Calculations with MACE-MPA-0 in MACE were used to determine at which pressure the change in volume per atom of ScRu (CsCl type) comes to -2.5 %, within 0.3 %. Runs are available at 4, 8, 12 and 16 GPa and at no other settings, which means the setting in question can only be one of these.

A first calculation at 8 GPa yields -5.0 %. Being too low, this value calls for a second run to settle the direction, made at 4 GPa and giving -2.7 %. Since the value is within the tolerance, the search ends at this run, having used two runs in total.